A screen of crystals that contain nickel by maximum atomic spin moment

Which of 12 crystals that contain nickel has a maximum atomic spin moment of 4.18 μB, within 0.08 μB? This is answered by calculating the maximum atomic spin moment of one candidate at a time, with HSE06 in the unnamed plane-wave code. The crystal structures had been relaxed with PBEsol before these calculations were made. Earlier calculations give the density of states near the Fermi level for every candidate, as shown in the following table.

```json
[
  {"candidate": "MnNi (CsCl type)", "DOS within 0.2 eV of the Fermi level (states/eV per atom)": 0.12},
  {"candidate": "MnGaNiRh (Pmmm)", "DOS within 0.2 eV of the Fermi level (states/eV per atom)": 0.19},
  {"candidate": "MnNiSi (P6_3/mmc)", "DOS within 0.2 eV of the Fermi level (states/eV per atom)": 0.26},
  {"candidate": "Co3Ni4Pt (P2/m)", "DOS within 0.2 eV of the Fermi level (states/eV per atom)": 0.30},
  {"candidate": "MnNiGe (P6_3/mmc)", "DOS within 0.2 eV of the Fermi level (states/eV per atom)": 0.26},
  {"candidate": "Mn4Co3Ni (P4/mmm)", "DOS within 0.2 eV of the Fermi level (states/eV per atom)": 0.50},
  {"candidate": "AlCo3Ni4 (P2/m)", "DOS within 0.2 eV of the Fermi level (states/eV per atom)": 0.27},
  {"candidate": "FeNi3 (Cu3Au type)", "DOS within 0.2 eV of the Fermi level (states/eV per atom)": 0.23},
  {"candidate": "InNi3 (P6_3/mmc)", "DOS within 0.2 eV of the Fermi level (states/eV per atom)": 0.37},
  {"candidate": "MnGaNi (P6_3/mmc)", "DOS within 0.2 eV of the Fermi level (states/eV per atom)": 0.27},
  {"candidate": "MnNiSn (P6_3/mmc)", "DOS within 0.2 eV of the Fermi level (states/eV per atom)": 0.27},
  {"candidate": "CoNi8 (I4/mmm)", "DOS within 0.2 eV of the Fermi level (states/eV per atom)": 0.27}
]
```

Among crystals that contain nickel, earlier results suggest that the maximum atomic spin moment mostly falls as the density of states near the Fermi level rises. The search uses this to choose the next candidate.

Co3Ni4Pt is calculated first, with a result of 2.14 μB.

Too low, so the next choice is MnGaNiRh, whose density of states near the Fermi level is lower (0.19 states/eV per atom). The result is 4.15 μB.

The search stops here, since this crystal is the one that was looked for.